Using PBE in the unnamed plane-wave code, we seek the biaxial strain in the (10-10) plane for which the band gap of LaSc2GaO6 (R3) comes to 4.25 eV, allowing a tolerance of 0.01 eV. Runs were possible at -3.6, -2.4, -1.2 and 0 % and at no other settings, which limits the question to these points.

A first calculation at 0 % gives 4.29 eV. With the first run at a limit of the range and its value too high, the search could move in one direction only. It turned next to −2.4 %, and the result was 4.24 eV. This lies within the tolerance, so the search ends here.